The aim is to find, among 14 films that contain oxygen, a crystal with an electron affinity of 5.49 eV, allowing 0.20 eV. Calculations with PBEsol in VASP are done for one candidate after another. The mean nearest-neighbour distance of every candidate is already known from earlier calculations and is collected below.

```
candidate,crystal structure,film,mean nearest-neighbour distance (Å)
ZrHfO4(001),P2_1,10.5 Å,2.020
Hf2WO6(010),–,"8 Å, W at the surface",1.953
InGaZnO4(11-20),R3m,8.3 Å,1.946
SrO(001),–,"13 Å, Sr at the surface",2.507
TiSiO4(110),Imm2,9.7 Å,1.653
LaAlO3(11-20),R-3c,8.0 Å,1.959
LiNbO3(11-20),R-3,10.4 Å,1.893
Cu2SiO4(101),I-42m,3.9 Å,1.691
ZrZnO3(11-20),R3c,7.9 Å,1.970
KNa3O2(111),–,"13 Å, K at the surface",2.424
La2LuYO6(11-20),P3m1,7.5 Å,2.193
BaTa2O6(100),Pbam,9.1 Å,1.998
MgZnO2(001),–,"12 Å, Zn at the surface",2.067
V2Cd2O7(110),C2/m,16.3 Å,1.803
```

Within films that contain oxygen, earlier results link a larger mean nearest-neighbour distance to a smaller electron affinity in most cases, which offers a guide for the search.

The search starts with SrO(001), whose electron affinity is found to be 1.07 eV. Since the value is too low, we move to a crystal with a smaller mean nearest-neighbour distance, namely LiNbO3(11-20) at 1.893 Å. Its result is 3.39 eV. Being below the target, this result leads us to TiSiO4(110), which has a smaller mean nearest-neighbour distance of 1.653 Å. The calculation returns 5.37 eV. Since this result falls within the tolerance, this is the crystal that was sought, found after three runs.